### Locating the pressure at which Al3CoCu2 (Fmm2) attains a given lattice parameter b

Calculations with PBEsol in VASP are used to locate the pressure at which the lattice parameter b of Al3CoCu2 (Fmm2) reaches 8.8626 Å to within 0.0100 Å. Runs are limited to 0, 2.5, 5 and 10 GPa, and no intermediate settings are available.

Starting at 0 GPa, we obtain 8.8990 Å. So far the value is too high. It is known that pressure usually shortens the lattice parameters. The search therefore moves to 2.5 GPa, which gives 8.8628 Å. The result is within the tolerance of the target value, so no further runs are needed.